Aim of this experiment: find the biaxial strain in the (001) plane that brings the density of Fe3NiB2 (Fmm2) to 8.182 g/cm³ (tolerance 0.020 g/cm³). Method: LDA, as implemented in VASP. In this protocol, the allowed settings are fixed to -2, -1, 0, +1 and +2 %. Intermediate settings cannot be run.

We begin with 0 %, which yields 8.255 g/cm³. Known from physics: stretching a crystal usually lowers its density. With the current value too high, the search moves to +1 % and obtains 8.174 g/cm³. The result is within the tolerance, which completes the search. In total we made two runs.